Searching among crystals that contain lutetium for a target band gap

We have 9 crystals that contain lutetium and want one with a band gap of 3.36 eV, give or take 0.20 eV. The band gap is calculated with revPBE, using SIESTA, for one crystal at a time. For each candidate, the volume per atom is known from previous calculations. We list these values first.

```
candidate            volume per atom (Å³)
Lu2TaAsO8 (Cm)                     12.531
LuYTa2O8 (P2)                      12.731
LuInSn (Imma)                      27.090
LuNiPtSi2 (I4mm)                   16.278
LuScTa2O8 (P2)                     12.552
LuGaSn (Imma)                      24.156
LuNi2 (cubic Laves)                14.935
LuTa2AlO8 (P2)                     11.759
Lu2MgC2 (P-3m1)                    15.666
```

Among crystals that contain lutetium, a larger volume per atom has mostly gone with a smaller band gap in earlier results. This tells us where to look first. The first candidate is LuInSn, and its band gap comes out as 0.00 eV. Since we are below the target, we move to a smaller volume per atom. The candidate is LuNiPtSi2 (16.278 Å³), and it gives 0.00 eV. The result is below the target, so the next candidate should have a smaller volume per atom. We take LuTa2AlO8, whose volume per atom is 11.759 Å³, and get 3.58 eV. A straight line through the last two results puts the target at a volume per atom of about 12.037 Å³. Of the candidates left, Lu2TaAsO8 comes nearest, with 12.531 Å³, and it gives 2.22 eV. After four runs, the search ends without a match. The results so far, together with the rule that guided the search, place the wanted crystal at a volume per atom between 11.759 Å³ and 12.531 Å³, but none of the untried candidates falls in that range. The closest result was that of LuTa2AlO8, at 3.58 eV.